The transverse speed of sound of crystals that contain nitrogen: a targeted search

The question addressed here is which of 11 crystals that contain nitrogen reaches a transverse speed of sound of 3.44 km/s, allowing a deviation of 0.07 km/s. Candidates were calculated singly with PBE in VASP. Earlier calculations provide the volume per atom for every candidate, as given in the following table.

```
candidate	structure	volume per atom (Å³)
LuSc2N3	Immm	12.22
ZrGeN2	R-3m	13.11
AlGa2N3	P-3m1	9.31
B4PN3	P-43m	7.40
Al3AsPN	P3m1	17.99
Al2AsN	P3m1	16.32
TaN	NiAs type	10.76
InAlN2	P4/nmm	10.99
MgGeN2	R3m	12.31
Sr6BiSbN2	Fm-3m	28.71
VN	rock salt	8.74
```

Within crystals that contain nitrogen, the volume per atom and the transverse speed of sound have mostly moved in opposite directions in earlier results, those with a larger volume per atom having a lower transverse speed of sound. The next candidate is chosen accordingly.

The value obtained for ZrGeN2, the starting candidate, is 3.94 km/s. To lower the result, a candidate with a larger volume per atom is needed. Al3AsPN, at 17.99 Å³, gives 3.47 km/s. This is the crystal that was looked for, and the search concludes after two runs.